Setting the density of Mg2GeSnO6 (R3) by varying the pressure

We search for the pressure at which the density of Mg2GeSnO6 (R3) equals 5.25 g/cm³ within 0.01 g/cm³, using SevenNet-0 in SevenNet 0.13.0. Runs can only be done at 0, 2, 4 and 8 GPa. Nothing in between is available.

At 0 GPa, the first calculation yields 5.12 g/cm³. So far the result is too low. It is known that pressure raises the density. This points to 4 GPa as the next setting, and it gives 5.25 g/cm³. This meets the tolerance, which ends the search after two runs.